Locating a target value of minimum direct gap among crystals of space group Cm

We sought, among 12 crystals of space group Cm, a crystal with a minimum direct gap of 6.78 eV, within 0.20 eV. The minimum direct gap was calculated for one candidate at a time with GLLB-SC in GPAW 26.7.0. Structural relaxation had been carried out with PBE before the present calculations. The mean atomic mass of each candidate is already known and is listed below.

```
candidate	mean atomic mass (u)
Si4Ge5Sn	59.42
Ga2B3As2N3	36.37
ZrHf2TiO8	52.01
NaLi3Ta2Nb2O12	39.18
Si4SnC5	29.11
Al3GaO6	24.67
Al3In2As3P2	59.73
AlGa5P6	46.79
Zn5Te3Se2	86.76
Al3Ga2Sb5	82.92
Ge2Sn2Te3Se	105.56
Zn6Se5S	68.27
```

Among crystals of space group Cm, a higher mean atomic mass has in earlier results mostly gone with a smaller minimum direct gap. The selection of candidates was guided accordingly.

1. For AlGa5P6, taken first, the result is 2.72 eV.
2. The result is under the target, so we moved to Si4SnC5, a crystal with a lower mean atomic mass (29.11 u). Its value is 2.38 eV.
3. Contrary to the expected trend, Si4SnC5 moves the result away from the target, so the mean atomic mass cannot be the sole guide. Since the result is too low, a candidate with a lower mean atomic mass was selected, namely Al3GaO6 (24.67 u), which gives 6.66 eV.

Its value matches the target of 6.78 eV within the tolerance, so this is the crystal being looked for.